This section searches 12 crystals of three elements for a bulk modulus of 41.03 GPa within 2.00 GPa, calculating one candidate at a time with LDA in CP2K 2026.2.

From earlier calculations, the mean nearest-neighbour distance of the candidates is as follows.

| candidate | structure | mean nearest-neighbour distance (Å) |
|---|---|---|
| MgHgS2 | R3m | 2.466 |
| Al5As2P3 | I-4m2 | 2.375 |
| Rb2SnI6 | Fm-3m | 3.104 |
| MoTeSe | R3m | 2.584 |
| Al4Se3S | P3m1 | 2.398 |
| NaInBr4 | P3m1 | 2.833 |
| Al4SbAs3 | P-43m | 2.477 |
| Zn3CdO4 | P-4m2 | 1.984 |
| In6As5P | P3m1 | 2.595 |
| ZnSn3S4 | Pm-3m | 2.770 |
| Ge2SeS | P4/mmm | 2.706 |
| CsCdCl3 | cubic perovskite | 2.791 |

The selection relies on a trend found earlier for crystals of three elements: a larger mean nearest-neighbour distance mostly accompanies a lower bulk modulus.

MgHgS2 is calculated first and gives 60.94 GPa. The value lies above the target. Choosing a larger mean nearest-neighbour distance, the next candidate is In6As5P at 2.595 Å, giving 61.16 GPa. The rule of thumb fails for In6As5P, whose result moved away from the target. Factors other than the mean nearest-neighbour distance evidently contribute, and further candidates are examined. Since the value is too high, the search moves to a larger mean nearest-neighbour distance and takes ZnSn3S4 (2.770 Å), which yields 68.54 GPa. Against the expected tendency, ZnSn3S4 lies further from the target than the previous candidate. The mean nearest-neighbour distance is thus not the only factor, and the search goes on. Being above the target, the result points to a crystal with a larger mean nearest-neighbour distance. For Rb2SnI6, with 3.104 Å, the calculation gives 17.13 GPa. A linear estimate from the last two results puts the target near a mean nearest-neighbour distance of 2.949 Å. The closest remaining candidate is NaInBr4, with 2.833 Å, which yields 32.36 GPa. Since the value is too low, the search moves to a smaller mean nearest-neighbour distance and takes CsCdCl3 (2.791 Å), which yields 41.36 GPa. The crystal sought has thereby been found, after six runs in total.